# Determination of the strain along [100] under uniaxial stress that sets the volume per atom of ZrNbCN (P4/mmm)

The aim is to find the strain along [100] under uniaxial stress at which ZrNbCN (P4/mmm) has a volume per atom of 11.355 Å³, within 0.004 Å³. The volume per atom is calculated with PBEsol in VASP 6.6.1. Only the settings -1.5, -1, -0.5 and 0 % are accessible to the calculations.

At 0 %, the first calculation yields 11.434 Å³. With the result too high, the search turns to the side indicated by physics: stretching a crystal usually gives it more volume. Accordingly, -0.5 % is run next and returns 11.407 Å³. By a linear estimate through the last two points, the target lies at about -1.46 %. The next run uses -1.5 % and yields 11.353 Å³. The result matches 11.355 Å³ within the tolerance. The search ends here.